This section searches 12 crystals that contain tungsten for a density of states near the Fermi level of 0.417 states/eV per atom, with a tolerance of 0.030 states/eV per atom. The density of states near the Fermi level of each candidate is computed in turn with VASP at the TPSS level. The geometries were taken from earlier relaxations with r2SCAN. For all candidates the mean atomic mass is known in advance. The values are:

| candidate | structure | mean atomic mass (u) |
|---|---|---|
| TaCu6W | P4/mmm | 93.26 |
| VW2Si6 | C2/m | 65.24 |
| TaNbW2C2N2 | Pmm2 | 86.70 |
| Pt3W2Ge | Cm | 170.92 |
| WMoN2 | Imm2 | 76.95 |
| AlW2Mo3 | Pm | 113.75 |
| TaCo6W | P4/mmm | 89.80 |
| ZrTa2WSi4 | Pmm2 | 93.66 |
| RuWN | P4/nmm | 99.64 |
| TiTa2WSi4 | Pmm2 | 88.24 |
| TiWMoSi3 | Amm2 | 68.65 |
| TiTaWMo | Pmmn | 127.15 |

The choice was guided by earlier results for crystals that contain tungsten, in which a higher mean atomic mass mostly comes with a higher density of states near the Fermi level.

The first candidate is RuWN, with a density of states near the Fermi level of 0.697 states/eV per atom.

Because the result is too high, TiWMoSi3 is calculated next, as its mean atomic mass of 68.65 u is lower. It gives 0.158 states/eV per atom.

A straight line through the last two results puts the target at a mean atomic mass of about 83.54 u. Of the candidates left, TaNbW2C2N2 comes nearest, with 86.70 u, and it gives 0.131 states/eV per atom.

For TaNbW2C2N2, the result moved away from the target despite the rule of thumb. This indicates that mean atomic mass alone is not decisive. Because the result is too low, ZrTa2WSi4 is calculated next, as its mean atomic mass of 93.66 u is higher. It gives 0.408 states/eV per atom.

This crystal is therefore the one that was looked for.